From a set of 15 crystals of space group C2/m, a crystal with a band gap of 4.6 eV (tolerance 0.2 eV) is sought. The calculations are carried out with SCAN in VASP 6.6.1, for one candidate at a time. The calculations start from structures that had already been relaxed at the r2SCAN level.

For all candidates, the mean atomic mass is available in advance, as shown below.

| candidate | mean atomic mass (u) |
|---|---|
| Hf2Ti3N5 | 57.06 |
| Au2As3 | 123.74 |
| YSc5N6 | 33.14 |
| Lu2Si2O7 | 47.10 |
| Ti3Mo4 | 75.34 |
| TiW3 | 149.85 |
| ZrHfO4 | 55.62 |
| Hf4CN3 | 96.00 |
| Hf4Nb3C7 | 76.91 |
| ZrO2 | 41.07 |
| WP2 | 81.93 |
| YSc2Al2N5 | 30.28 |
| HfO2 | 70.16 |
| BaBiO3 | 78.86 |
| TiO2 | 26.62 |

Earlier results for crystals of space group C2/m show that those with a higher mean atomic mass mostly have a smaller band gap. This trend guides the choice of the next candidate.

The initial calculation, for Au2As3, returns 0.0 eV.

This lies below the target. With its lower mean atomic mass of 55.62 u, ZrHfO4 is calculated next and gives 4.7 eV.

The result is within the tolerance, and the search ends with this crystal.